For AlGaO3 (R-3), we look for the share of Al replaced by In that gives a band gap of 1.87 eV, to within 0.10 eV. Each run is an LDA calculation in VASP 6.6.1. The atomic positions and cell shapes come from an earlier relaxation with PBE. The choice is restricted to 0, 25, 50, 75 and 100 %, since these are the only settings at which a run can be made.

Starting at 50 %, we find 2.40 eV.

Too high, then. One point says nothing about direction, so we add a run at 100 % and obtain 1.41 eV.

Drawing a straight line through the last two results, we expect the target at roughly 77 %. We run at 75 %, the closest available setting, and obtain 1.82 eV.

That is close enough to the target of 1.87 eV, so we stop.

For reference, every run from the steps above is collected in the following table, in the order in which it was made.

| share replaced (%) | band gap (eV) |
|---|---|
| 50 | 2.40 |
| 100 | 1.41 |
| 75 | 1.82 |